# Target formation energy in crystals that contain tantalum: a candidate search

Which of 8 crystals that contain tantalum has a formation energy of -1.31 eV/atom, within 0.08 eV/atom? This was determined by calculating the formation energy of one candidate at a time in the unnamed plane-wave code with PBEsol. For each candidate, the mean atomic mass is already available:

```
candidate  structure  mean atomic mass (u)
TaRuO4        Pmn2_1                    58
KLiTaNbO6         R3                    42
TaSi2         I4/mmm                    79
TaSi2         P6_222                    79
TaWMoP3        P-6m2                    92
TaWO4          I-4m2                    71
TaNb5O15          P1                    42
Ta2V2CN3        Fmm2                    65
```

Earlier results for crystals that contain tantalum indicate that those with a higher mean atomic mass mostly have a higher formation energy, and the choice was guided by this.

The search begins with Ta2V2CN3. Its formation energy comes out as -1.02 eV/atom. This is too high, so a crystal with a lower mean atomic mass is taken next: KLiTaNbO6, with a mean atomic mass of 42 u. It gives -2.63 eV/atom. The linear estimate based on the last two points gives a mean atomic mass of about 61 u. Among the candidates not yet calculated, TaRuO4 is closest at 58 u. It gives -1.99 eV/atom. The search is concluded without a match. Based on the results so far and the selection rule used, the sought crystal should have a mean atomic mass between 58 u and 65 u, but none of the untried candidates falls in that range. The closest result, -1.02 eV/atom, was obtained for Ta2V2CN3.